Runs with G0W0@PBE in VASP determine at which strain along [111] under uniaxial stress the band gap of Na2O (antifluorite) comes to 3.491 eV, within 0.001 eV. Before these calculations, each structure was relaxed with PBE. Calculations can be run at -2.4, -1.2, 0, +1.2 and +2.4 % only.

The search starts at 0 %, with a result of 3.485 eV. The result lies below the target, and a single run gives no direction. The run at +1.2 % gives 3.442 eV. The last step went the wrong way. On the other side, −1.2 % gives 3.488 eV. The step moved toward the target but fell short. At −2.4 % the result is 3.491 eV. This is within the tolerance. The search is complete after four runs.